Matching a target elastic constant C33 within crystals that contain germanium

Among 13 crystals that contain germanium, we searched for one with an elastic constant C33 of 320.36 GPa, within 9.00 GPa, calculating the elastic constant C33 with MACE-MPA-0 in MACE for one candidate at a time. Prior calculations supplied the volume per atom for the candidates, which is tabulated as follows.

| candidate | structure | volume per atom (Å³) |
|---|---|---|
| Mn6InGeC2 | P4/mmm | 12.1 |
| Ba2MoGeO6 | P4/mmm | 13.5 |
| MgGeO3 | R32 | 10.0 |
| GePb9 | R3m | 40.3 |
| LuGaGe | P-6m2 | 19.6 |
| SrFePdGe2 | I-4m2 | 19.4 |
| Si2GeSn2 | R3m | 26.3 |
| Ni3Si4Ge | R3 | 12.9 |
| Zn3GeO4 | P3m1 | 13.5 |
| Mn3Ga2Co6Ge | P-3m1 | 11.8 |
| Pd6Si2Ge | P-62m | 14.8 |
| Ni6Pt2Si3Ge | P3m1 | 12.4 |
| Pd4SiGe | P-6m2 | 14.9 |

For crystals that contain germanium, earlier results indicated that the elastic constant C33 was mostly lower when the volume per atom was larger. The choice of candidates followed this trend.

We began with Zn3GeO4, which gave 116.84 GPa.

Since the value fell short of the target, the next candidate was chosen with a smaller volume per atom. The calculation for MgGeO3 (10.0 Å³) yielded 317.23 GPa.

The search among crystals ended here, as this candidate matched the target within the tolerance.